The question addressed is which of 9 crystals with the antifluorite structure that contain arsenic reaches a density of 5.30 g/cm³, within 0.09 g/cm³. The density is obtained candidate by candidate from PBE calculations in VASP 6.6.1.

The candidates are listed below together with their mean atomic mass, which is known beforehand.

```
candidate  mean atomic mass (u)
Pb2As                       163
Li2As                        30
Nb2As                        87
Cd2As                       100
Sn2As                       104
Ge2As                        73
Y2As                         84
Sb2As                       106
As2Se                        76
```

Among crystals with the antifluorite structure that contain arsenic, a higher mean atomic mass has in earlier results mostly gone with a higher density, and the selection is guided accordingly.

Sn2As is calculated first. Its density is 5.86 g/cm³. The value is above the target. A lower mean atomic mass is therefore sought, and Nb2As (87 u) is calculated next, giving 7.56 g/cm³. The result for Nb2As moved away from the target, contrary to the rule of thumb. The mean atomic mass is evidently not the only factor, and the search continues. Since the result is too high, the search moves to a lower mean atomic mass. The candidate Li2As, whose mean atomic mass is 30 u, gives 2.65 g/cm³. A straight line through the last two results puts the target at a mean atomic mass of about 61 u. Of the remaining candidates, Ge2As comes closest, at 73 u, and gives 5.36 g/cm³. It is thus the crystal that was sought, and the search ends here.